### A target effective electron mass among crystals that contain phosphorus

Here 12 crystals that contain phosphorus are searched for an effective electron mass of 0.28 mₑ, within 0.01 mₑ, with one candidate at a time calculated by PBEsol in Quantum ESPRESSO 7.5. Listed below is the band gap of each candidate, taken from earlier calculations.

| candidate | structure | band gap (eV) |
|---|---|---|
| BPSe4 | I-4 | 0.915 |
| Mg6AsP2Br3 | R32 | 0.677 |
| Al4AsP3 | P3m1 | 1.559 |
| Zn2PHO5 | P-1 | 3.358 |
| Al2GaSb2P | Imm2 | 0.411 |
| SrMg2AsP | P3m1 | 1.273 |
| Mg2SiGeP4 | I-4 | 1.290 |
| Al4AsP3 | P-4m2 | 1.253 |
| Al3BAs2P2 | P3m1 | 0.592 |
| Al3Ga2As3P2 | Imm2 | 1.282 |
| Ga2B2PN3 | P3m1 | 0.804 |
| Ga2In3AsP4 | Imm2 | 0.501 |

Among crystals that contain phosphorus, a larger band gap has mostly gone with a larger effective electron mass in earlier results, and this guides the search.

The search starts with Mg6AsP2Br3, which gives 0.22 mₑ.

The value falls short, so the choice falls on a larger band gap: BPSe4 (0.915 eV) yields 0.84 mₑ.

A straight line through the last two results puts the target at a band gap of about 0.700 eV. Of those left, Ga2B2PN3 comes nearest (0.804 eV), and it gives 0.28 mₑ.

The crystal thus meets the target within the tolerance, and the search ended.